# Searching crystals of space group Pmmm that contain tin for a target mean nearest-neighbour distance

9 crystals of space group Pmmm that contain tin are candidates. Target mean nearest-neighbour distance: 2.6573 Å, within 0.0500 Å. Each is calculated in turn with MACE-MPA-0 in MACE.

Mean atomic mass is known for all candidates and listed here:

| candidate | mean atomic mass (u) |
|---|---|
| Si3SnO8 | 27.58 |
| MgZnCdSnO4 | 48.10 |
| SnPb2Se3 | 128.34 |
| SrCaTiSnO6 | 39.03 |
| SrTiSnPbO6 | 55.74 |
| CsSnI2Br | 117.06 |
| Ba2Sn2SO5 | 62.41 |
| SiGeSn2O8 | 38.84 |
| Si3SnS8 | 38.29 |

In earlier results for crystals of space group Pmmm that contain tin, the mean nearest-neighbour distance is mostly larger when the mean atomic mass is higher. This is used to pick candidates.

The first candidate, SiGeSn2O8, gives 1.9241 Å.

The result is too low, so Ba2Sn2SO5 follows, its mean atomic mass higher at 62.41 u. Result 2.2815 Å.

The value lies below the target, and a candidate with a higher mean atomic mass is taken: CsSnI2Br (117.06 u), which gives 3.2950 Å.

The search stops here. Judging by the results so far and the rule that guided the search, the wanted crystal has a mean atomic mass between 62.41 u and 117.06 u. None of the candidates not yet tried is in that range. The closest so far is Ba2Sn2SO5, with 2.2815 Å.